Target volume per atom of InTe (rock salt): search over pressure

For InTe (rock salt), the pressure is to be found at which the volume per atom equals 30.18 Å³ to within 0.10 Å³. The question is answered by calculations with r2SCAN, using VASP. No settings other than 0, 1.5, 3 and 6 GPa were considered in the calculations.

At 6 GPa, the first run yields 27.35 Å³. The next run used 3 GPa, which gave 28.59 Å³. This setting was chosen on the side indicated by physics, since pressure lowers the volume per atom and the preceding value was too low. The last two runs, joined by a straight line, place the target at about -0.8 GPa. At 0 GPa, the nearest setting available, 30.24 Å³ is obtained. The target 30.18 Å³ is thereby reached within the tolerance, and no further runs were made.